### Which share of Sc replaced by Ga brings Sc2O3 (R-3c) to the wanted lattice parameter a?

We calculate the lattice parameter a of Sc2O3 (R-3c) with MACE-MPA-0 in MACE 0.3.16 at several values of the share of Sc replaced by Ga, and stop when it reaches 5.035 Å within 0.020 Å. At present the workflow accepts just the settings 0, 37.5, 50, 75 and 100 %.

We begin with a run at 0 %, which gives 5.360 Å.

At the outermost setting the first run gives a value that is too high. The remaining candidates all lie on one side, and the next run, with 50 %, gives 5.216 Å.

The direction is right and the step too small. We go on to 75 % and get 5.128 Å.

The change goes the right way but does not reach the target yet. A run further on, at 100 %, gives 5.042 Å.

With 5.042 Å at 100 %, we reach the target after four runs.